We want the mean nearest-neighbour distance of Ga4In3Sb4As3 (R3m) to come to 2.5902 Å, give or take 0.0010 Å, by changing the strain along [0001] under uniaxial stress. Each run is a calculation with MACE-MPA-0+D3(BJ) in MACE. Only the following settings are available for runs: -1.5, 0, +1.5 and +3 %.

The first run, at 0 %, gives 2.5983 Å.
At this stage the value is too high. Physics helps with the next step: stretching a crystal usually moves its atoms apart. We therefore choose -1.5 %, which gives 2.5908 Å.
This result is close enough to the target of 2.5902 Å, and we stop here after two runs.